The biaxial strain in the (110) plane is varied until the volume per atom of AuPd3 (Cu3Au type) equals 15.564 Å³ to within 0.020 Å³. Each run is a calculation with EAM in LAMMPS 22 Jul 2025. The set of admissible settings is restricted to -2, -1, 0, +1 and +2 %.

An initial calculation at +1 % yields 15.408 Å³. The present value is too low. As stretching a crystal usually gives it more volume, the appropriate next setting is +2 %. The calculation at this setting gives 15.561 Å³. The deviation from 15.564 Å³ is within the tolerance. The search is therefore complete after two runs.